For TiSiC2 (P3m1), runs with r2SCAN in VASP search for the thickness of a film with (11-20) faces that brings the electron affinity to 3.21 eV, within 0.01 eV. Prior to these calculations, PBEsol was used to relax the structures. Runs are possible only at 4.9, 6.5, 8.1 and 9.7 Å.

At 8.1 Å, the first run gives 3.24 eV.

One point cannot show which way lowers the value, so a second run is made at 9.7 Å: 3.21 eV.

This falls within the tolerance, so the search for 3.21 eV ends with two runs.